### Selecting one of the crystals that contain chlorine by its density

With PET-MAD-S 1.6+D3(BJ) in UPET 0.3.1, 8 crystals that contain chlorine are calculated one at a time until a density within 0.100 g/cm³ of 2.482 g/cm³ is found. The candidates with their known mean atomic mass are as follows.

<table>
<tr><th>candidate</th><th>structure</th><th>mean atomic mass (u)</th></tr>
<tr><td>ZrTiN2Cl2</td><td>Pmm2</td><td>40</td></tr>
<tr><td>Cs2Pb2Br5Cl</td><td>I4/mmm</td><td>112</td></tr>
<tr><td>Bi2BrClO2</td><td>P4mm</td><td>94</td></tr>
<tr><td>Na5BrCl4</td><td>R-3m</td><td>34</td></tr>
<tr><td>AuBiCl4</td><td>C2/m</td><td>91</td></tr>
<tr><td>Cs2Pb2BrCl5</td><td>I4/mmm</td><td>94</td></tr>
<tr><td>Cd3Br2Cl4</td><td>P-1</td><td>71</td></tr>
<tr><td>K2AgSbCl6</td><td>Fm-3m</td><td>52</td></tr>
</table>

Among crystals that contain chlorine, earlier calculations indicate that a higher mean atomic mass usually goes with a higher density, and the search is guided accordingly.

1. The search starts with AuBiCl4, which gives 5.479 g/cm³.
2. Since the value lies above the target, ZrTiN2Cl2 is chosen for its lower mean atomic mass of 40 u. Its result is 3.588 g/cm³.
3. The result exceeds the target. The next candidate therefore has a lower mean atomic mass: Na5BrCl4 (34 u), which gives 2.522 g/cm³.

The crystal sought has thus been found, and the search is complete.